We have 8 crystals that contain selenium and want one with a minimum direct gap of 2.223 eV, give or take 0.050 eV. The minimum direct gap is calculated with r2SCAN, using the unnamed code, for one crystal at a time. Earlier calculations provide the formation energy for all candidates, listed here.

```
candidate      structure  formation energy (eV/atom)
Ga2Se2S             Imm2                      −0.742
BeCd2Se2S          I-4m2                      −0.783
Li3AlGa2Se3S3         Cm                      −1.056
NaMgAlSe3           C2/c                      −1.072
MgZn5Se2S4          P3m1                      −1.042
Mg6TeSe5            P3m1                      −1.389
IrSnSe            P2_1/c                      −0.458
Cd3Hg2Se2S3          R3m                      −0.570
```

We can use what is known about crystals that contain selenium. In earlier results, those with a higher formation energy mostly had a smaller minimum direct gap, and we choose the next candidate accordingly. The first candidate is Li3AlGa2Se3S3, and its minimum direct gap comes out as 1.521 eV. Since we are below the target, we move to a lower formation energy. The candidate is Mg6TeSe5 (−1.389 eV/atom), and it gives 2.257 eV. This result agrees with 2.223 eV within the tolerance, and the search ends with this crystal after two runs.